## Search for the strain along [110] under uniaxial stress that gives Sc2AlGaN4 (I-4) the wanted transverse strain

The aim is to find the strain along [110] under uniaxial stress at which Sc2AlGaN4 (I-4) has a transverse strain of 0.784 % (within 0.100 %), using PBEsol calculations carried out with the unnamed code. At -3, -1.5, +1.5 and +3 %, and at no other setting, runs could be performed.

The search begins at −3 %, where the result is 1.109 %. So far the result is too high, and a crystal that is stretched in one direction usually shrinks across it. The search therefore moves to +1.5 %, where the value is −0.618 %. A linear estimate from the last two points puts the target near −2.2 %, so the next run is at −1.5 %, the closest available setting. It yields 0.574 %. Although 0.784 % falls between the results for the neighbouring settings −3 % and −1.5 %, neither comes within the tolerance. Of the two, −1.5 % is closer, giving 0.574 %. Interpolating linearly between them places the target at about −2.1 %.

Listed in the following table, in the order in which they were carried out, are all runs described above.

| strain (%) | transverse strain (%) |
|---|---|
| −3 | 1.109 |
| 1.5 | −0.618 |
| −1.5 | 0.574 |